# Searching crystals of three elements for a chosen mean nearest-neighbour distance

Our target is a mean nearest-neighbour distance of 2.00 Å, with a tolerance of 0.04 Å, somewhere among 14 crystals of three elements. We calculate the candidates one by one with PET-MAD-S 1.6 in UPET 0.3.1. Each candidate's mean atomic mass is known in advance. The values are:

| candidate | structure | mean atomic mass (u) |
|---|---|---|
| LiInAg2 | Heusler | 84.38 |
| Si3SnC4 | P3m1 | 31.38 |
| PbSb2O6 | P-31m | 60.75 |
| Li2AlTl | Heusler | 61.31 |
| Zn2CdS3 | P3m1 | 56.56 |
| TaInO4 | Cmcm | 59.96 |
| B3AsN2 | I-4m2 | 22.56 |
| MgZnSe2 | P-6m2 | 61.91 |
| NbTlF8 | Amm2 | 44.93 |
| GaIn3P4 | Amm2 | 67.26 |
| Zn5Te2S3 | R3m | 67.83 |
| ScIn3N4 | Pm-3m | 55.68 |
| Sr2SO | R-3m | 55.82 |
| Li3BrCl2 | Immm | 28.60 |

The search is guided by a trend seen in earlier results for crystals of three elements. Those with a higher mean atomic mass mostly also have a larger mean nearest-neighbour distance.

First up is Zn5Te2S3, with a result of 2.41 Å.

The target lies below this result, so the search continues with NbTlF8, which has a lower mean atomic mass of 44.93 u. It yields 1.99 Å.

Its result is within the tolerance, so the search stops here with this crystal as the answer.